For MgCd2SeS2 (P3m1), the question is which biaxial strain in the (11-20) plane yields a mean nearest-neighbour distance of 2.5315 Å within 0.0010 Å. Calculations with MACE-MPA-0, carried out in MACE 0.3.16, provide the answer. No settings other than -2.4, -1.6, -0.8 and 0 % were considered in the runs.

Starting at 0 %, the result is 2.5488 Å. The current value is too high, and the physics offers a clear guide here: stretching a crystal usually moves its atoms apart. Following this, the search turns to −0.8 %, where the value is 2.5400 Å. Fitting a straight line to the last two results gives an estimate of about −1.57 %. The nearest available choice is −1.6 %, where the calculation returns 2.5320 Å. The value falls within the tolerance, and the search stops here, having used three runs.